Among 14 crystals of two elements, we look for one with a minimum direct gap of 0.833 eV, within 0.200 eV. Each candidate is calculated in turn, using LAK in VASP 6.6.1. Note for reference: the atomic positions and cells were relaxed with PBE before these calculations were run.

As a guide, the following table lists the mean atomic mass of each candidate, which is known beforehand.

\begin{tabular}{lr}
\hline
candidate & mean atomic mass (u) \\
\hline
Al2O3 (R-3c) & 20.4 \\
Si3Ge (R-3m) & 39.2 \\
MgO (rock salt) & 20.2 \\
SiO2 (C2) & 20.0 \\
Ge3N4 (P31c) & 39.1 \\
Si3N4 (I-43d) & 20.0 \\
Al2O3 (R3m) & 20.4 \\
SiC (wurtzite) & 20.0 \\
WO3 (P2\_1/c) & 58.0 \\
SiGe3 (R-3m) & 61.5 \\
Au2O3 (Fdd2) & 88.4 \\
Al2O3 (C2/m) & 20.4 \\
In2O3 (Pbcn) & 55.5 \\
In2O3 (C2/m) & 55.5 \\
\hline
\end{tabular}

Among crystals of two elements, a higher mean atomic mass has mostly gone together with a smaller minimum direct gap in earlier results, and we use this to choose.

For the first candidate, SiO2, the calculation gives 6.214 eV. Too high. The next candidate, SiGe3, has a higher mean atomic mass (61.5 u) and gives 0.971 eV. This is the crystal we were looking for, and the search ends here.